At what strain along [0001] under uniaxial stress does CaTiMoO6 (P312) reach a transverse strain of 0.165 %, to within 0.030 %? Calculations with r2SCAN in VASP can settle this. Only the following settings are available for the runs: -2, -1, +1 and +2 %.

I started at +2 %, which gives -0.304 %.

At this point the result is too low. The physics helps here: a crystal that is stretched in one direction usually shrinks across it. So -1 % is the sensible next step, and it returns 0.163 %. That meets the target within the tolerance, and the search ends here.